The share of N replaced by C giving TiNbN2 (P4/mmm) a density of 6.525 g/cm³ (within 0.030 g/cm³) is sought. Each run uses PET-OMAD-S in UPET. Runs are available only at 0, 25, 50, 75 and 100 %.

The first calculation, at 0 %, gives 7.028 g/cm³. Result of the first run is above the target. That run already sat at the limit of the range, so the search can only move one way. 50 % gives 6.748 g/cm³. From a linear fit to the last two runs, target near 90 %. Closest setting 100 % gives 6.521 g/cm³. This is within the tolerance around the target of 6.525 g/cm³, so the search ends here after three runs.

For reference, the runs in the order performed:

```
share replaced (%)  density (g/cm³)
0                             7.028
50                            6.748
100                           6.521
```